This section identifies a crystal among 10 crystals of space group Pm that contain sulfur whose band gap equals 0.725 eV within 0.020 eV. Each candidate is calculated in turn with rSCAN in GPAW 26.7.0. Before computing these values, we optimize the structures with rev-vdW-DF2.

We list the known mean atomic mass of the candidates below.

```
candidate     mean atomic mass (u)
Sn4Se3S                       93.0
Sn4Te2SeS                    105.1
Ge4TeSeS2                     70.2
Ge3SnS4                       58.1
Ge6Sn2Se5S3                   72.8
Ge2Sn2Te2SeS                  93.6
Pb4Te2SeS                    149.4
Ge4TeSe2S                     76.0
Ge7SnTe2Se5S                  81.8
Ge7SnSe5S3                    69.9
```

The choice of candidates follows a trend seen in earlier results for crystals of space group Pm that contain sulfur. In these, a higher mean atomic mass usually comes with a smaller band gap.

1. The search begins with Ge3SnS4, which yields 1.115 eV.
2. Since the result is too high, the next candidate has a higher mean atomic mass. Sn4Te2SeS (105.1 u) gives 0.466 eV.
3. A straight line through the last two results puts the target at a mean atomic mass of about 86.3 u. Of the remaining candidates, Ge7SnTe2Se5S comes closest (81.8 u) and gives 0.665 eV.
4. From a straight line through the two most recent results, the target corresponds to a mean atomic mass of about 74.8 u. The closest remaining crystal is Ge4TeSe2S (76.0 u), with a result of 0.731 eV.

With this result inside the tolerance, the search identifies this crystal and concludes after four runs.